Among 12 crystals of three elements, the aim is to find a crystal with an estimated Vickers hardness of 4.53 GPa, within 0.10 GPa. The calculations use SevenNet-l3i5 in SevenNet and treat one candidate at a time. The following table lists the bulk modulus of each candidate, taken from earlier calculations.

| candidate | structure | bulk modulus (GPa) |
|---|---|---|
| SiGe5N8 | R-3m | 231 |
| Si4Ge3C | P-43m | 83 |
| Si6GeSn5 | P31m | 49 |
| GaInSb2 | P3m1 | 35 |
| Si2Ge3Sn | P3m1 | 66 |
| Si5GeSn2 | Pm | 71 |
| In2AsN | P-4m2 | 74 |
| Si2Ge3C | I-4m2 | 91 |
| AlGa2Sb3 | I-4m2 | 32 |
| AlGa2As3 | I-4m2 | 62 |
| Al4As3P | Amm2 | 72 |
| GaInAs2 | P3m1 | 50 |

The search is guided by earlier results for crystals of three elements, in which those with a higher bulk modulus mostly also have a higher estimated Vickers hardness.

1. The first result is that of AlGa2Sb3: 2.58 GPa.
2. This is below the target, and GaInAs2 is chosen next for its higher bulk modulus of 50 GPa. It yields 3.71 GPa.
3. According to a straight line through the last two results, a bulk modulus of about 63 GPa should meet the target. The closest of the remaining crystals is AlGa2As3, with 62 GPa, which gives 4.46 GPa.

The search ends here, as this crystal is the one that was looked for.